Calculations with CP2K at the PBE level are used to find the biaxial strain in the (0001) plane at which PtRh (R-3m) has a density of 16.74 g/cm³ ± 0.03 g/cm³. The data set contains runs at -1.6, -0.8, 0, +0.8 and +1.6 % and at no other settings.

Starting value: 16.44 g/cm³ at +0.8 %.

The current value is too low. Since stretching a crystal usually lowers its density, the next setting is 0 %, which gives 16.60 g/cm³.

A straight line through the last two runs reaches the target at about -0.70 %. The nearest available setting is -0.8 %, which gives 16.75 g/cm³.

The result matches 16.74 g/cm³ within the tolerance. The search ends after three runs.

Each run is given below, in the sequence in which it was carried out.

| strain (%) | density (g/cm³) |
|---|---|
| 0.8 | 16.44 |
| 0 | 16.60 |
| -0.8 | 16.75 |